In this protocol the strain along [0001] under uniaxial stress is varied until the mean nearest-neighbour distance of GaN (wurtzite), calculated with CHGNet 0.3.0+D3(BJ) in the chgnet package, matches 1.946 Å within 0.001 Å. Runs are available at -3.6, -2.4, -1.2 and 0 % and at no other setting.

The first run, at 0 %, gives 1.953 Å. As the current result is too high and stretching a crystal usually moves its atoms apart, the search continues on the side this indicates, with -1.2 %. That run gives 1.946 Å. Since this falls inside the tolerance, the search ends, after two runs in total.